### A crystal among crystals of three elements with the target mean nearest-neighbour distance

The question was which of these 11 crystals of three elements reaches a mean nearest-neighbour distance of 2.6356 Å, give or take 0.0300 Å. I worked through them one by one with MACE-MPA-0 in MACE. The table below gives the mean atomic mass of each candidate, known before the search.

\begin{tabular}{lr}
\hline
candidate & mean atomic mass (u) \\
\hline
Cr4CN3 (Pmmm) & 33 \\
YNiSb (half-Heusler) & 90 \\
MgMn5Ir2 (Amm2) & 85 \\
ScBiO3 (I4/mcm) & 60 \\
InAuO2 (P6\_3/mmc) & 86 \\
Al2Ni7Ge2 (P-6m2) & 55 \\
Ta6C2N (P312) & 125 \\
La4S3O3 (P2/m) & 70 \\
Ti4Al7Co (Imm2) & 37 \\
La3Pd3As4 (I-43d) & 104 \\
Si2CO6 (C222) & 18 \\
\hline
\end{tabular}

From what we already know about crystals of three elements, a larger mean nearest-neighbour distance usually comes with a higher mean atomic mass. That guided the next pick.

The first crystal I calculated was La4S3O3, which gave 2.5635 Å. That was too low. I tried MgMn5Ir2 next, with a mean atomic mass of 85 u, which is higher, and found 2.6251 Å. That makes this the crystal I was after, matching 2.6356 Å closely enough.